### Strain along [001] under uniaxial stress required for a target transverse strain in ZrO2 (Pca2_1)

The question considered is which strain along [001] under uniaxial stress brings the transverse strain of ZrO2 (Pca2_1) to 0.368 %, with a tolerance of 0.040 %. It is answered by MACE-MPA-0 calculations in MACE 0.3.16. Results exist for the settings -1.6, -0.8, +0.8 and +1.6 % only. Intermediate settings were not computed.

Starting at +0.8 %, the value obtained is -0.190 %. As a crystal that is stretched in one direction usually shrinks across it, and the value obtained so far was too low, the search continued with -0.8 %. The result was 0.191 %. On a straight line through the last two results, the target lies at approximately -1.54 %. At -1.6 %, the closest available setting, the value is 0.381 %. With this result the target of 0.368 % is met within the tolerance, and the search ends.